A search among arsenic-doped crystals for a wanted substitution energy

Among 12 arsenic-doped crystals, which one has a substitution energy of 5.3 eV, within 0.1 eV? To answer this, we calculate the substitution energy with PBE in VASP 6.6.1, one candidate after another.

The table below gives the change in volume per atom of each candidate, taken from earlier calculations.

```
candidate    crystal structure                                                               defect  change in volume (%)
PdPtSi            half-Heusler                                           As-doped, cell of 24 atoms                 1.391
Zn5HgSe3S3                P3m1                                           As-doped, cell of 36 atoms                 0.580
Cd4Hg2Se5S                P3m1                                           As-doped, cell of 36 atoms                −0.215
Si3Ge2Sn2C3               P3m1                                           As-doped, cell of 30 atoms                −0.875
HfSiC2                    P3m1                                           As-doped, cell of 32 atoms                 3.876
Ag4SeS                    Amm2                                           As-doped, cell of 24 atoms                 1.725
SiGe                     I-4m2  As-doped, −0.8% biaxial strain in the (001) plane, cell of 30 atoms                 0.484
PdBi                 NiAs type                                           As-doped, cell of 32 atoms                −1.462
Si7Ge2C3                    Cm                                           As-doped, cell of 36 atoms                 0.339
PtIrSi2                 Pmn2_1                                           As-doped, cell of 32 atoms                 0.812
ZrHfTiN3                  P3m1                                           As-doped, cell of 24 atoms                 6.030
Ga2InSb3                  P3m1                                           As-doped, cell of 24 atoms                −1.713
```

We draw on earlier results for arsenic-doped crystals. In these, a larger change in volume per atom usually comes with a higher substitution energy. The search is guided accordingly. The starting candidate is As-doped Ag4SeS. The value obtained is 1.1 eV. This is too low. The next candidate should have a larger change in volume per atom. We take As-doped ZrHfTiN3, with a change in volume per atom of 6.030 %. It gives 5.3 eV. The search is complete after two runs. This is the crystal sought.